At which pressure does the volume per atom of Al2B2AsN3 (R3m) come to 10.06 Å³, within 0.01 Å³? We settle this by calculations with PBE+D3(BJ) in VASP. Calculations are available only at the following settings: 0, 1, 2 and 3 GPa.

At 0 GPa, the first run gives 10.16 Å³. The value so far is too high. Since pressure lowers the volume per atom, the next setting to try is 1 GPa, which gives 10.06 Å³. This is within the tolerance, so the search ends here after two runs.